For Fe (I4/mmm), we search for the biaxial strain in the (110) plane that brings the maximum atomic spin moment to 1.171 μB, allowing a deviation of 0.010 μB. All runs use PBEsol in GPAW. Only the following settings are available for runs: -3.6, -2.4, -1.2 and 0 %.

The first run, at 0 %, gives 1.258 μB.

The result at the extreme setting exceeds the target, which leaves settings on a single side. Of these, -1.2 % is the next to run, and it returns 1.171 μB. The value falls within the tolerance, so no further runs are needed. In all, the search took two runs.